### Search over biaxial strain in the (001) plane for a specified density of Sr2ZrHfO6 (P2_1/c)

At what biaxial strain in the (001) plane does Sr2ZrHfO6 (P2_1/c) have a density of 6.28 g/cm³, within 0.01 g/cm³? This is determined by calculation, using PBE in VASP 6.6.1. Calculations can only be run at the following settings: 0, +0.8, +1.6 and +2.4 %.

The first run, at 0 %, gives 6.41 g/cm³. With the current result too high, the search moves to +1.6 %, because stretching a crystal usually lowers its density. The new value is 6.28 g/cm³. The value falls within tolerance, which concludes the search after two runs.